To find the thickness of a film with (100) faces at which Al4GaAs5 (I-4) has an ionisation energy of 4.987 eV, within 0.010 eV, a series of PBEsol calculations was run in GPAW. Runs can be performed at 4.5, 9, 13.5 and 18 Å, and at no settings in between.

The first run, at 9 Å, gives 4.926 eV. The first value lies below the target, but with only one point the direction is unclear. A second run at 4.5 Å gives 4.661 eV.

Turning back past the earlier setting, the next run at 18 Å yields 4.989 eV, as the previous step moved away from the target. This meets the target of 4.987 eV within the tolerance, so the search stops after three runs.